Target: an in-plane stress of −0.15 GPa, within 0.02 GPa, for NaAg3I4 (P-43m). Setting varied: biaxial strain in the (001) plane. Method: PBEsol in GPAW 26.7.0. Only the settings -1.5, -0.75, +0.75 and +1.5 % can be computed.

At −0.75 %, the first run yields −0.10 GPa.

The value so far is too high. Since more stretching needs more tensile stress, the next run uses −1.5 %, which gives −0.21 GPa.

The search ends without a match. The neighbouring settings −1.5 % and −0.75 % give results on either side of −0.15 GPa, both outside the tolerance. −0.75 % comes closest, with −0.10 GPa. Linear interpolation puts the target at about −1.09 %.